## Finding the biaxial strain in the (10-10) plane that gives MgZnO2 (P3m1) a wanted density

We determine the biaxial strain in the (10-10) plane for which the density of MgZnO2 (P3m1) equals 5.21 g/cm³ within 0.01 g/cm³, and we do so by running CHGNet 0.3.0 calculations in the chgnet package. For this question, the available settings are -3, -2, -1 and 0 %, and we cannot compute any values in between.

The first run, at 0 %, gives 5.11 g/cm³. So far the result is too low. We know that stretching a crystal usually lowers its density. This points to -1 %, which yields 5.16 g/cm³.

A linear estimate from the last two points puts the target at about -2.0 %. The closest setting available is -2 %, and it yields 5.21 g/cm³. This lies within the tolerance of the target, so the search ends after three runs.